## Finding the biaxial strain in its plane that gives SnS2 (single layer) a chosen electron affinity

The question is at which biaxial strain in its plane the electron affinity of SnS2 (single layer) reaches 5.37 eV, within 0.01 eV. Calculations with PBEsol in ABINIT 10.8.3 are used to answer it. No settings other than 0, +1, +2 and +3 % can be run.

A first run at 0 % gives 5.23 eV.

The opening run, at an outermost setting, returned a value below the target. All remaining candidates lie on one side of it. The search continues with +2 %, which gives 5.33 eV.

A straight line through the last two runs reaches the target at about +2.8 %. The nearest available setting is +3 %, which gives 5.37 eV.

The target of 5.37 eV is thus met within the tolerance. The search ends after three runs.